## Finding the biaxial strain in the (11-20) plane that gives YSc3O6 (R3) a chosen minimum direct gap

At what biaxial strain in the (11-20) plane is the minimum direct gap of YSc3O6 (R3) equal to 4.331 eV, within 0.020 eV? PBE calculations in Quantum ESPRESSO 7.5 give the answer. The available settings are 0, +1.5, +3 and +4.5 %, and no others can be run.

At 0 % the result is 4.372 eV. Starting at the extreme setting left a value that is too high. Every remaining setting lies on one side. The next run uses +1.5 % and gives 4.295 eV. No setting meets the target. 0 % and +1.5 % are neighbours, and the target lies between their results, but neither is within the tolerance. The closest is +1.5 %, with 4.295 eV. A straight line between the two results reaches 4.331 eV at about +0.8 %.